### Search over strain along [010] under uniaxial stress for the wanted volume per atom of Cu2HgSiO4 (Pmn2_1)

The question for Cu2HgSiO4 (Pmn2_1) is at which strain along [010] under uniaxial stress its volume per atom reaches 12.26 Å³, within 0.01 Å³. We are answering it with optB88-vdW calculations in SIESTA. We can carry out the calculations at -2.25, -1.5, -0.75 and 0 %, and at no other settings.

First up is the run at -1.5 %, which gives 12.21 Å³. So far the result is too low. Since stretching a crystal usually gives it more volume, we moved to -0.75 % next, and that gave 12.26 Å³. This meets the target of 12.26 Å³ within the tolerance, and the search is finished.